### Locating a crystal with a given density of states near the Fermi level among crystals of three elements

Among 13 crystals of three elements, the one with a density of states near the Fermi level of 0.212 states/eV per atom, within 0.030 states/eV per atom, is sought. The density of states near the Fermi level is calculated for one candidate at a time, with PBEsol in GPAW. For each candidate, volume per atom has already been calculated. The results are given in the table.

```
candidate	structure	volume per atom (Å³)
Ni3Si5As	P3m1	13.74
InAu4Sn	C2	19.36
VWSi2	Pmmm	13.48
AlRu2Mo	Heusler	13.89
TiAl2Rh	P4/mmm	14.63
AlGaAg	R-3m	18.53
InTl3C3	P-6m2	19.25
MnFeNi	P3m1	10.27
LaIr2Si2	I4/mmm	17.28
Cu4As2Se	P-6m2	18.03
InSiPb	P6_3/mmc	23.66
LiGaAg2	Heusler	15.29
NbRuGe	P-6m2	15.07
```

Among crystals of three elements, a larger volume per atom has mostly been found together with a lower density of states near the Fermi level. The choice of candidates is guided by this.

The search begins with AlGaAg. It gives 0.315 states/eV per atom. The result is too high. A larger volume per atom is therefore sought. InTl3C3 is chosen (19.25 Å³), and it gives 0.196 states/eV per atom. The crystal sought has therefore been found.